Which of 13 crystals that contain titanium has a density of states near the Fermi level of 0.68 states/eV per atom, within 0.02 states/eV per atom? The density of states near the Fermi level is calculated for one candidate at a time with WC in SIESTA.

The mean nearest-neighbour distance of each candidate, known from earlier calculations, is listed below.

| candidate | structure | mean nearest-neighbour distance (Å) |
|---|---|---|
| ZrTi2TaSi4 | Pmmm | 2.60 |
| ZrTiMoSi6 | P2 | 2.56 |
| TiCu3 | Fm-3m | 2.52 |
| Ba2TiNbO6 | Fm-3m | 2.18 |
| Ti3NbN4 | Pm-3m | 2.14 |
| TiMo | R-3m | 2.67 |
| ZrTiN2 | P4/mmm | 2.21 |
| TiCrAlC | P-3m1 | 2.18 |
| TiCoNi2Ge4 | Pm | 2.41 |
| TiTaSiGe | Pmmm | 2.59 |
| TiAgS2 | P-3m1 | 2.52 |
| TiCrPb2O6 | P4/mmm | 2.09 |
| ZrTi3N4 | C2/m | 2.10 |

In earlier results for crystals that contain titanium, those with a larger mean nearest-neighbour distance mostly showed a higher density of states near the Fermi level. Candidates are chosen with this in mind. Calculation begins with TiMo, whose density of states near the Fermi level is 1.24 states/eV per atom. Too high, so the search turns to a smaller mean nearest-neighbour distance, choosing ZrTiN2 (2.21 Å), which gives 0.40 states/eV per atom. The last two results, joined by a straight line, point to a mean nearest-neighbour distance near 2.36 Å. Among those left, TiCoNi2Ge4 at 2.41 Å is closest, and it gives 0.67 states/eV per atom. This meets the target of 0.68 states/eV per atom within the tolerance, so the crystal is the one looked for.